Among 10 crystals of three elements, we look for one whose band gap is 0.9 eV, to within 0.1 eV. Each candidate is calculated in turn with PBE+U, using SIESTA. Before these calculations were made, the structures were relaxed with PBE, a different method. The following table lists the known mean atomic mass of every candidate.

| candidate | mean atomic mass (u) |
|---|---|
| Ti2GeO6 (C2) | 29.4 |
| TiGe2O6 (C2) | 32.1 |
| ZrMnO3 (R-3) | 38.8 |
| BaTiO3 (cubic perovskite) | 46.6 |
| TiCoO3 (R-3) | 31.0 |
| KTaO3 (R3m) | 53.6 |
| MgPbO3 (R3c) | 55.9 |
| ZrSiO4 (Fmmm) | 30.6 |
| MnIn2O4 (spinel) | 49.8 |
| HfTiO4 (C2/m) | 48.4 |

For crystals of three elements, previous results indicate that the mean atomic mass and the band gap tend to move in opposite directions, those with a higher mean atomic mass mostly having a smaller band gap. We use this to pick candidates.

The first candidate is TiCoO3, whose band gap comes out as 2.0 eV. This is too high, so the next candidate should have a higher mean atomic mass: ZrMnO3, with a mean atomic mass of 38.8 u. It gives 3.4 eV. Against expectation, ZrMnO3 ends up further from the target. The mean atomic mass is a guide, not a law, and the search continues. Since the value is too high, the next candidate is MgPbO3, with a higher mean atomic mass of 55.9 u. Its result is 0.9 eV. Since the result is within the tolerance, the search has found its crystal.